We look for the share of Zr replaced by Nb that brings the volume per atom of Zr3Mn8Al (P3m1) to 12.99 Å³, allowing a deviation of 0.05 Å³. The runs are SevenNet-0 calculations carried out in SevenNet. Calculations are available only at 0, 33.3, 66.7 and 100 %, so the answer has to be chosen from among these settings.

A first calculation at 33.3 % yields 13.59 Å³. The value is above the target, but one run alone does not show the direction, so we try 100 % next and obtain 13.00 Å³. That is the answer: 100 %, with a value of 13.00 Å³, meets the target of 12.99 Å³, found after two runs.